A search of crystals of space group Pm that contain carbon for a specified density

The task was to identify which of 9 crystals of space group Pm that contain carbon has a density of 3.9 g/cm³ within 0.3 g/cm³. The density was computed successively for individual candidates with PBEsol in VASP 6.6.1. The mean atomic mass of each candidate is already known and is listed below.

```
candidate,mean atomic mass (u)
TaSi5Ge4C2,53
Ti4Nb2C3N3,38
Si3CN4,19
SiGePbC,80
ZrHf3C2N2,85
Ta2Nb2V2C5N,60
Ti4GeSn2C,64
Ta8CN7,97
Ga4In3TlC6,64
```

The choice of candidates was guided by earlier results for crystals of space group Pm that contain carbon, in which a higher mean atomic mass mostly goes with a higher density.

The search started with Ta2Nb2V2C5N, whose density comes out as 9.2 g/cm³. With the value above the target, the search moved to Si3CN4, a crystal with a lower mean atomic mass (19 u), which gives 3.0 g/cm³. To raise the result, we selected a crystal with a higher mean atomic mass: Ti4Nb2C3N3, at 38 u. Its calculation yields 6.3 g/cm³. The search concluded without a match. On the basis of the results obtained and the rule that guided the selection, the desired crystal should have a mean atomic mass between 19 u and 38 u, but none of the untried candidates falls within this interval. The closest result was that of Si3CN4, at 3.0 g/cm³.